Among 11 crystals that contain sulfur, I searched for one with a longitudinal speed of sound of 4.4 km/s, to within 0.1 km/s, calculating candidates one by one with SevenNet-l3i5 in SevenNet. The mean atomic mass is already known for every candidate and is listed below.

| candidate | mean atomic mass (u) |
|---|---|
| HfSn3Se2S6 (C2) | 74 |
| CdCS3 (R-3c) | 44 |
| LiNbS3 (R-3) | 39 |
| Cu2SnS3 (Cm) | 57 |
| K2NaSbS4 (I-42m) | 44 |
| Ir3Sn2S2 (R-3m) | 125 |
| Ti2S2O (P-6m2) | 35 |
| Na4SiGeS5O (Cm) | 31 |
| Ca2Ir2S5O (Amm2) | 64 |
| BaSO3 (Pnma) | 43 |
| LiScTaS4 (P2/m) | 52 |

For crystals that contain sulfur, earlier results suggest that the longitudinal speed of sound is mostly lower when the mean atomic mass is higher. I pick the next candidate with this in mind.

My first calculation is for K2NaSbS4. The result is 2.8 km/s. The value falls short, so the next candidate is Na4SiGeS5O, with the lower mean atomic mass of 31 u. I get 4.3 km/s. So this is the one, found after two runs.